Here we search 11 crystals that contain lutetium for one whose band gap comes to 2.373 eV within 0.300 eV. Calculations with optB88-vdW in VASP are run for one candidate at a time.

Before starting, it helps to look at the volume per atom of the candidates, which earlier calculations have already provided.

```
candidate           volume per atom (Å³)
LuYF6 (P2/m)                        14.1
Lu2TlAg (Heusler)                   23.9
NaLuSe2 (R-3m)                      24.6
LaLuF6 (P2/m)                       15.6
LuS (rock salt)                     19.4
LuYZrTa (Pmm2)                      24.2
LuTe (WC type)                      27.8
LuAgF4 (R-3m)                       14.2
LuAl3 (Cu3Au type)                  18.4
Ba2LuSbO6 (Fm-3m)                   14.9
NaLuS2 (R-3m)                       21.6
```

Among crystals that contain lutetium, earlier results show that the band gap is mostly smaller when the volume per atom is larger. This guided which candidate we tried. We begin the search with Ba2LuSbO6 and obtain a band gap of 3.354 eV. That lies above the target, so we move to LaLuF6, which has a larger volume per atom of 15.6 Å³. The calculation gives 6.412 eV. The result for LaLuF6 moved away from the target, against the rule of thumb. So the volume per atom is not all that counts, and we continue the search. Since we are above the target, we look for a larger volume per atom. For Lu2TlAg it is 23.9 Å³, and the result is 0.000 eV. A linear estimate from the last two results points to a volume per atom of roughly 20.8 Å³. Among the crystals not yet calculated, NaLuS2 is nearest at 21.6 Å³, and we obtain 2.266 eV. This crystal is therefore the one we set out to find, with 2.373 eV as the target, and no further candidates needed checking.